Search over biaxial strain in the (001) plane for a set volume per atom of SiGe5 (Imm2)

The question is which biaxial strain in the (001) plane brings the volume per atom of SiGe5 (Imm2) to 23.447 Å³, within 0.030 Å³. Calculations with optB86b-vdW in VASP answer it. The available settings are -0.75, 0, +0.75 and +1.5 %. No others can be run.

First setting: +1.5 %. Result: 23.640 Å³.

So far the result is too high. Since stretching a crystal usually gives it more volume, the next setting is +0.75 %. It gave 23.427 Å³.

This matches the target within the tolerance. The search ends here.

An interpolation between the runs places an exact 23.447 Å³ at about +0.820 %.